I want the lattice parameter c of Li2TiPbO4 (I-4m2) to come to 11.46 Å, within 0.02 Å, and I search for the pressure that achieves this with PET-OMat-S+D3(BJ) calculations in UPET. Runs are available at 0, 2, 4 and 6 GPa and at no other setting.

My first run, at 0 GPa, gives 11.85 Å. The current result is too high. I use the fact that pressure usually shortens the lattice parameters to choose the side, and run 4 GPa. The result is 11.57 Å. According to a linear estimate from the last two runs, about 5.6 GPa should hit the target. The nearest available choice is 6 GPa. It yields 11.45 Å. That is close enough to 11.46 Å, and the search ends.